The question is at which thickness of a film with (110) faces the surface energy of MoSiGe (I4mm) reaches 1.81 J/m², within 0.01 J/m². Calculations with PBE in GPAW answer it. Runs can be carried out at 4.6, 7, 9.3 and 11.6 Å and at no other settings.

The search starts at 11.6 Å. The result is 1.91 J/m².

With the starting setting at the edge of what is available and its result above the target, the search can only proceed in one direction. It moves to 9.3 Å, where the calculation returns 1.89 J/m².

The direction was right, but the step was too short. We go further, to 7 Å. This gives 1.88 J/m².

The last step helped but did not go far enough. The next run, at 4.6 Å, goes further. It gives 1.82 J/m².

That meets the target of 1.81 J/m². No further runs are needed.